The target is a maximum zone-centre phonon frequency without LO shift of 2532.70 cm⁻¹ for KLiH2S2 (P-4m2), with a tolerance of 8.00 cm⁻¹. We vary the pressure and compute each setting with PBEsol in VASP. The setup permits runs at 0, 4, 8, 12 and 16 GPa. No intermediate or further settings enter the calculation.

We begin with a run at 12 GPa. It gives 2393.35 cm⁻¹. We are below the target and do not yet know the direction, so we probe 8 GPa. The result is 2418.64 cm⁻¹. We keep the direction and extend it to 4 GPa. The result is 2458.14 cm⁻¹. Drawing a straight line through the last two results, we expect the target at about -3.6 GPa. The run at 0 GPa, the nearest setting, yields 2529.10 cm⁻¹. This lies within the tolerance, and the search ends after four runs.